Matching a wanted longitudinal speed of sound within crystals that contain caesium

This search looks among 11 crystals that contain caesium for one whose longitudinal speed of sound equals 4.2 km/s, within 0.1 km/s. Candidates are calculated one after the other with PBEsol in VASP 6.6.1. The following table gives the mean atomic mass of every candidate, which is known in advance.

```
candidate,mean atomic mass (u)
CsSbF6 (R-3),46.1
CsLuF4 (R-3m),64.0
Cs2TeBr5Cl (I4mm),92.0
CsNa3F4 (Pm-3m),34.7
Cs5Sr2Sb3 (I4/mmm),120.5
CsKCl2 (P4/mmm),60.7
CsLi3F4 (Pm-3m),28.7
CsRb3Cl4 (Im-3m),66.4
CsCdBr3 (cubic perovskite),97.0
Cs2TiAg2Te4 (P4_2/mcm),115.5
CsHgF3 (cubic perovskite),78.1
```

Previous results for crystals that contain caesium point to a common trend, in which candidates with a higher mean atomic mass mostly have a lower longitudinal speed of sound. This trend is used to pick the next candidate.

The first crystal to be calculated is CsKCl2, and the result is 3.1 km/s. The result is below the target. The search therefore moves to a crystal with a lower mean atomic mass, CsLi3F4 (28.7 u), which gives 4.6 km/s. By a straight line through the two latest results, the target lies near a mean atomic mass of 37.2 u. So next is CsNa3F4, at 34.7 u: 4.2 km/s. This crystal is the one that was looked for, so the search ends here.